### Matching a target density among crystals that contain osmium

The aim is to find, among 10 crystals that contain osmium, one whose density is 10.99 g/cm³ within 0.30 g/cm³. Candidates are done one at a time, with PBE in VASP 6.6.1. For all candidates the mean atomic mass is known in advance.

| candidate | mean atomic mass (u) |
|---|---|
| AgOs2 (I4/mmm) | 162.8 |
| Os3C (Cu3Au type) | 145.7 |
| Os2W (cubic Laves) | 188.1 |
| Pd2Os (cubic Laves) | 134.4 |
| OsBr (CsCl type) | 135.1 |
| TbOsB (P4/nmm) | 120.0 |
| LiOs (Pmma) | 98.6 |
| Li3Os (P-3m1) | 52.8 |
| CuOs2 (fluorite) | 148.0 |
| Os2Si (I4/mmm) | 136.2 |

Earlier results on crystals that contain osmium give a trend. Where the mean atomic mass is higher, the density is mostly higher. The choice of candidate follows it.

First comes AgOs2, with a density of 14.74 g/cm³. This is above the target. A candidate with a lower mean atomic mass is needed, and Pd2Os (134.4 u) is chosen. It gives 14.56 g/cm³. That is too high. The next candidate has a lower mean atomic mass. It is LiOs, at 98.6 u, and it gives 10.88 g/cm³. Its value meets the target of 10.99 g/cm³. This is the crystal that was looked for.